Finding a crystal with the wanted density among crystals of space group P2_1/m that contain oxygen

I looked for a crystal among 10 crystals of space group P2_1/m that contain oxygen with a density of 4.3 g/cm³, give or take 0.1 g/cm³. Each candidate was calculated in turn with SevenNet-l3i5+D3(BJ) in SevenNet. For each candidate the mean atomic mass is already known and given here.

| candidate | mean atomic mass (u) |
|---|---|
| ZnSnO2 | 54.0 |
| Ag2CO3 | 46.0 |
| AgCNO | 37.5 |
| MgSnO2 | 43.8 |
| Y2O3 | 45.2 |
| Mg2ZnO3 | 27.0 |
| ZrHfO4 | 55.6 |
| CdSnO2 | 65.8 |
| Mg2Ga2O5 | 29.8 |
| Mg2CdO3 | 34.8 |

For crystals of space group P2_1/m that contain oxygen, earlier results point to a pattern: a higher mean atomic mass usually comes with a higher density. That is what I went by here. I started with MgSnO2, which gives 4.5 g/cm³. Too high. I moved to AgCNO, whose mean atomic mass is lower at 37.5 u, and got 4.3 g/cm³. That is close enough to 4.3 g/cm³, so the search ends with this crystal.